**Search over biaxial strain in the (0001) plane for a set volume per atom in CrAgS2 (R3m)**

Target: a volume per atom of 17.833 Å³ for CrAgS2 (R3m), within 0.050 Å³. The setting varied is biaxial strain in the (0001) plane, and each run uses PET-OMat-S in UPET. Runs can be performed only at -4.5, -3, -1.5 and 0 %.

A first run at 0 % yields 18.504 Å³. So far the value is too high. It is known that stretching a crystal usually gives it more volume. Accordingly, -1.5 % is tried next and gives 18.158 Å³. A linear estimate from the last two runs puts the target near -2.9 %. The closest setting available, -3 %, gives 17.819 Å³. This is within the tolerance, so the search ends.